For HfC (rock salt), the question is which biaxial strain in the (110) plane yields a density of 12.51 g/cm³ within 0.02 g/cm³. Calculations with PBE, carried out in VASP, provide the answer. No settings other than -1, -0.5, 0, +0.5 and +1 % were considered in the runs.

A first calculation at 0 % gives a value of 12.61 g/cm³. The current value is too high, and the physics offers a clear guide here: stretching a crystal usually lowers its density. Following this, the search turns to +1 %, where the value is 12.42 g/cm³. The last two runs, joined by a straight line, point to roughly +0.53 %. At +0.5 %, the closest setting available, the value is 12.51 g/cm³. That result is close enough to the target, so no further runs are needed. In total the search took three runs.